Using r2SCAN in the unnamed plane-wave code, the surface energy was calculated for one candidate at a time, to find which of 14 films with (11-20) faces reaches 2.289 J/m², within 0.080 J/m².

Previous calculations already provide the mean nearest-neighbour distance for all candidates. They are collected in the table.

| candidate | crystal structure | film | mean nearest-neighbour distance (Å) |
|---|---|---|---|
| Mg2Zn3TeSe4(11-20) | R3m | 4.1 Å | 2.44 |
| GaInSb2(11-20) | R3m | 9.1 Å | 2.69 |
| Al2O3(11-20) | R-3c | 7.2 Å | 1.81 |
| Ga5As3P2(11-20) | R3m | 5.9 Å | 2.39 |
| MoP(11-20) | NiAs type | 12.9 Å | 2.39 |
| Ga2SbAs(11-20) | P3m1 | 4.2 Å | 2.45 |
| AlP(11-20) | wurtzite | 17.4 Å | 2.35 |
| Si3C(11-20) | R3m | 16.5 Å | 2.00 |
| YAlInN3(11-20) | P3m1 | 4.8 Å | 2.07 |
| CaClF(11-20) | P6_3/mmc | 5.9 Å | 2.38 |
| AlGa2SbAs2(11-20) | P3m1 | 10.3 Å | 2.47 |
| Hg5Te2S3(11-20) | R3m | 6.6 Å | 2.56 |
| W2SiC(11-20) | P-6m2 | 7.4 Å | 2.20 |
| GaAlAs2(11-20) | P3m1 | 4.0 Å | 2.39 |

The choice is guided by earlier results for films with (11-20) faces. In these, crystals with a larger mean nearest-neighbour distance mostly have a lower surface energy.

First in line is Mg2Zn3TeSe4(11-20). Its surface energy is 0.297 J/m². The value falls short, which points to a crystal with a smaller mean nearest-neighbour distance. Next is Al2O3(11-20) (1.81 Å), giving 2.235 J/m². This crystal is the one we were looking for, so the search stops here.